Here, 14 crystals that contain nickel are candidates, and the task is to find one whose density is 5.6 g/cm³, within 0.2 g/cm³. Density is calculated for each in turn with PET-MAD-S 1.6 in UPET.

Each candidate's mean atomic mass is known beforehand and shown in the table below.

| candidate | structure | mean atomic mass (u) |
|---|---|---|
| In6Ni3Ag | P3m1 | 97.29 |
| Nb2NiWMo4 | P4/mmm | 101.52 |
| TiGaNiRu | P4mm | 69.34 |
| Ti2NiPd3Ge3 | Amm2 | 76.84 |
| NiMo | Pmma | 77.32 |
| NiCuTeSe | R3m | 82.20 |
| Zr6ZnNi | Pm-3 | 83.93 |
| Na2NiO2 | Immm | 27.33 |
| MgNi2P | Pnma | 43.17 |
| Ni3Cu3Sn2 | Pm | 75.52 |
| YNi | Pnma | 73.80 |
| La3Ni4Si4 | Immm | 69.44 |
| Ti3NiS6 | R-3 | 39.47 |
| Ni3Si | Cu3Au type | 51.04 |

Among crystals that contain nickel, a higher mean atomic mass has mostly gone with a higher density in earlier results. The search uses this as a guide.

First, NiMo is calculated, giving 9.9 g/cm³. Ti3NiS6 follows, as its mean atomic mass of 39.47 u is lower and the last result was too high. The result is 3.9 g/cm³. Drawing a straight line through the last two results points to a mean atomic mass of about 50.19 u. Ni3Si, with 51.04 u, is nearest among those left and gives 8.1 g/cm³. A straight line through the last two results puts the target at a mean atomic mass of about 44.15 u. Of those left, MgNi2P comes nearest (43.17 u), and it gives 5.7 g/cm³. With the target of 5.6 g/cm³ met within the tolerance, this crystal is the one that was looked for.